Among 13 crystals of space group P-6m2, one with a longitudinal speed of sound of 4.06 km/s (tolerance 0.10 km/s) is sought. Candidates are calculated one by one using PET-MAD-S 1.6 in UPET 0.3.1. For each candidate, the mean nearest-neighbour distance from earlier calculations is as follows.

| candidate | mean nearest-neighbour distance (Å) |
|---|---|
| K2ZnCdSb2 | 3.05 |
| Ba2Li2CS | 2.63 |
| BaAlGe | 2.88 |
| ZrHfNb2N4 | 2.23 |
| Hf6AlSiC4 | 2.36 |
| AlRuWC | 2.24 |
| HfNbN2 | 2.23 |
| HfNbCN | 2.15 |
| BaAlSi | 2.85 |
| Ti4AlSbC2 | 2.32 |
| BaAlSn | 3.04 |
| TaNb2C3 | 2.13 |
| V2W3N5 | 2.13 |

Earlier results for crystals of space group P-6m2 show that those with a larger mean nearest-neighbour distance mostly have a lower longitudinal speed of sound. This guides the choice of candidates.

1. The first candidate is ZrHfNb2N4. Its longitudinal speed of sound comes out as 7.09 km/s.
2. Too high. Moving to a larger mean nearest-neighbour distance, K2ZnCdSb2 (3.05 Å) is calculated and yields 3.43 km/s.
3. A straight line through the two latest points meets the target near a mean nearest-neighbour distance of 2.91 Å, so BaAlGe (2.88 Å) is chosen. Result: 4.62 km/s.
4. By a linear estimate the target corresponds to a mean nearest-neighbour distance of about 2.96 Å. The nearest remaining candidate, BaAlSn (3.04 Å), gives 4.00 km/s.

BaAlSn meets the target with 4.00 km/s, after four runs.